The task is to find, among 10 crystals of two elements, one with a density of states near the Fermi level within 0.04 states/eV per atom of 1.59 states/eV per atom. Each candidate requires a separate vdW-DF3-opt2 calculation in Quantum ESPRESSO 7.5. The geometries were taken from a prior relaxation with r2SCAN.

Known mean atomic mass of the candidates:

```
candidate  structure  mean atomic mass (u)
CuAu       CsCl type                   130
TaNi3       P6_3/mmc                    89
CuAg       CsCl type                    86
HgS        rock salt                   116
AuSn4           Ccce                   134
Cr3Rh          Pm-3n                    65
TaS           I4_1md                   107
CuPd       CsCl type                    85
Ni3Sn       P6_3/mmc                    74
TaRu3       P6_3/mmc                   121
```

The choice is guided by earlier results for crystals of two elements, in which a higher mean atomic mass was mostly accompanied by a lower density of states near the Fermi level.

Run 1: AuSn4, 0.45 states/eV per atom.

Since the value lies below the target, Ni3Sn is chosen for its lower mean atomic mass of 74 u. It yields 0.58 states/eV per atom.

Too low. Next: Cr3Rh, with a lower mean atomic mass (65 u). Result: 1.62 states/eV per atom.

The tolerance is met, and this crystal is the one looked for. The search took three runs.